The target is a volume per atom of 11.7 Å³, within 0.2 Å³. The candidates are 15 crystals of space group Ama2. One candidate at a time is calculated with PBE+U in VASP.

The following table lists each candidate with its mean atomic mass.

| candidate | mean atomic mass (u) |
|---|---|
| MnAg4O3 | 67 |
| EuCdGeSe4 | 93 |
| BaMnSe2O7 | 42 |
| V3MnO4F4 | 29 |
| SrMnSn2O7 | 45 |
| Co2Ag2Si2O7 | 39 |
| VGe2PbO7 | 47 |
| Ni2PbSb3O8 | 58 |
| Li2Mn2Si2O7 | 22 |
| Tl2Co2Si2O7 | 53 |
| CrIn2Fe3O9 | 40 |
| CrNi2BiO6 | 47 |
| Li2Co2Ge2O7 | 30 |
| V2AgAuO4 | 59 |
| K2Co2Ge2O7 | 35 |

Among crystals of space group Ama2, a higher mean atomic mass mostly goes with a larger volume per atom. This rule comes from earlier results. It is used to pick the next candidate. The calculation for K2Co2Ge2O7 comes first. Its volume per atom is 15.4 Å³. This is above the target. The next candidate should have a lower mean atomic mass. The choice is Li2Mn2Si2O7 (22 u), which gives 11.3 Å³. The last two results, joined by a straight line, suggest a mean atomic mass of about 23 u. Among those left, V3MnO4F4 (29 u) is closest, and it gives 11.6 Å³. With this result the search is complete after three runs. This crystal is the answer.